We look for a crystal among 14 crystals with the fluorite structure with a minimum optical phonon frequency of 186.76 cm⁻¹, to within 20.00 cm⁻¹. Each run covers one candidate, with PET-OMAD-S in UPET. Earlier calculations have already provided the mean nearest-neighbour distance of every candidate:

\begin{tabular}{lr}
\hline
candidate & mean nearest-neighbour distance (Å) \\
\hline
NiCu2 & 2.3370 \\
CaH2 & 2.3156 \\
NiSi2 & 2.3359 \\
ZrO2 & 2.1917 \\
MgF2 & 2.1366 \\
PtGe2 & 2.5968 \\
BaF2 & 2.6661 \\
AuSb2 & 2.9322 \\
CoSi2 & 2.3006 \\
BaH2 & 2.7010 \\
RhSn2 & 2.7346 \\
PtSn2 & 2.7926 \\
YH2 & 2.2306 \\
PdSn2 & 2.7903 \\
\hline
\end{tabular}

In earlier results for crystals with the fluorite structure, the minimum optical phonon frequency is mostly lower where the mean nearest-neighbour distance is larger. This is used to pick candidates.

1. MgF2 comes first and gives 255.82 cm⁻¹.
2. Too high. We move to a larger mean nearest-neighbour distance and take ZrO2 (2.1917 Å), which gives 241.74 cm⁻¹.
3. A straight line through the last two results puts the target at a mean nearest-neighbour distance of about 2.4069 Å. Of the remaining candidates, NiCu2 comes nearest (2.3370 Å) and gives 187.61 cm⁻¹.

This is the crystal that was looked for, and the search ends.